We want the strain along [0001] under uniaxial stress at which Be2CdHgS4 (P3m1) has a transverse strain of 0.396 %, within 0.060 %. To find it, runs are made with PBEsol in the unnamed code. The choice of settings is limited to -1.5, -0.75, +0.75 and +1.5 %, and no further values can be calculated.

A first calculation at −1.5 % yields 0.576 %. The current value is too high. It is known that a crystal that is stretched in one direction usually shrinks across it, so the appropriate next step is +0.75 %, for which the value is −0.267 %. From the last two runs, a linear estimate places the target near −1.02 %. The run at −0.75 %, the nearest available, yields 0.283 %. Since −1.5 % and −0.75 % are adjacent settings whose results lie on opposite sides of 0.396 %, and neither is close enough, no setting satisfies the tolerance. The best available is −0.75 %, which gives 0.283 %. Linear interpolation suggests the target would lie at about −1.04 %.